### Share of N replaced by S as a handle on the lattice parameter c of Zr2HfTiN4 (P2/m)

For Zr2HfTiN4 (P2/m), we want the share of N replaced by S that gives a lattice parameter c of 5.5829 Å within 0.0100 Å. Calculations with PET-OMAD-S in UPET settle this. Keep in mind that runs can be done only at 0, 6.25, 12.5 and 25 %.

We start at 0 % and obtain 5.4861 Å. Since the first run already used a setting at the edge of the range and gave too low a value, only one direction is left. The run with 6.25 % gives 5.5333 Å.

A linear estimate from the last two runs puts the target near 12.8 %. We run at 12.5 %, the closest setting available, and get 5.5832 Å. That is close enough to the target of 5.5829 Å, and the search stops.